## Screening of crystals that contain silicon for a set formation energy

The aim is to find, among 10 crystals that contain silicon, one with a formation energy of -0.36 eV/atom, within 0.08 eV/atom. Candidates are calculated one at a time with MACE-MPA-0 in MACE.

Each candidate's mean nearest-neighbour distance, known from earlier calculations, is given in the following table.

```
candidate            mean nearest-neighbour distance (Å)
SmRuSi (P4/nmm)                                     2.64
K2SiO3 (C2/c)                                       1.99
Zr3HfSi4S4 (I4mm)                                   2.61
SiSnPb4 (P3m1)                                      2.84
Ti3VSi8 (Pmm2)                                      2.48
HfTi2NiSi4 (Pm)                                     2.44
Hf2WMoSi8 (C222)                                    2.59
Mg4SiSnO8 (P2/m)                                    1.96
SiCO4 (C222_1)                                      1.43
Ti12In2SiSn (P-6m2)                                 2.84
```

In earlier results for crystals that contain silicon, crystals with a larger mean nearest-neighbour distance mostly show a higher formation energy, and the candidates are chosen accordingly. The first candidate is HfTi2NiSi4, with a formation energy of -0.59 eV/atom. Since the result is too low, Hf2WMoSi8 is chosen for its larger mean nearest-neighbour distance (2.59 Å). It gives -0.36 eV/atom. Here the result falls within the tolerance, identifying this crystal as the one looked for.